We now ask at which biaxial strain in the (0001) plane the Drude plasma energy of PdTe (NiAs type) reaches 5.812 eV, to within 0.020 eV, and we answer this with calculations using r2SCAN in the unnamed plane-wave code. Here the choice is limited: a run can be performed at -1.5, -0.75, 0, +0.75 and +1.5 %, and at no other setting.

The first run, at -0.75 %, gives 5.584 eV. Since the result is too low and one point does not reveal the direction, we try 0 % next and obtain 5.638 eV.

That step moved the right way yet fell short, so the next run is at +0.75 %, further along, and it yields 5.669 eV. Since the last step helped but did not reach the target, we go further, to +1.5 %, where the calculation gives 5.808 eV. That falls within the tolerance, so no further runs are needed, and the search is complete after four runs.